Among 9 crystals of two elements, we looked for a crystal whose minimum direct gap came to 0.8 eV, to within 0.1 eV, running PBEsol+D3 in SIESTA for one candidate at a time. We did not relax the structures in these runs. That had been done beforehand with PBE.

For every candidate the mean atomic mass was on hand from the start, listed in the table below.

```json
[
  {"candidate": "Si3N4 (P31c)", "mean atomic mass (u)": 20.04},
  {"candidate": "AlN (zinc blende)", "mean atomic mass (u)": 20.49},
  {"candidate": "Si3N4 (Fd-3m)", "mean atomic mass (u)": 20.04},
  {"candidate": "Si3N4 (I-43d)", "mean atomic mass (u)": 20.04},
  {"candidate": "InP (zinc blende)", "mean atomic mass (u)": 72.90},
  {"candidate": "AlAs (zinc blende)", "mean atomic mass (u)": 50.95},
  {"candidate": "AlSb (zinc blende)", "mean atomic mass (u)": 74.37},
  {"candidate": "SiO2 (P2_12_12_1)", "mean atomic mass (u)": 20.03},
  {"candidate": "Si3N4 (P6_3/m)", "mean atomic mass (u)": 20.04}
]
```

Earlier results for crystals of two elements showed that those with a higher mean atomic mass mostly had a smaller minimum direct gap. We used that to guide the choice.

Our first calculation was for Si3N4 (Fd-3m) and gave a minimum direct gap of 3.2 eV. With the result above the target, we chose AlAs, which had a higher mean atomic mass at 50.95 u, and got 1.8 eV. A straight line through the last two results put the target at a mean atomic mass of about 73.03 u. Of the crystals left, InP came nearest, with 72.90 u, and it gave 0.5 eV. We stopped the search without a match. Going by the rule that guided it and what we had already computed, the mean atomic mass had to land between 50.95 u and 72.90 u to reach 0.8 eV. No candidate we hadn't tried yet sat in that window. Of everything we ran, InP came closest, with 0.5 eV.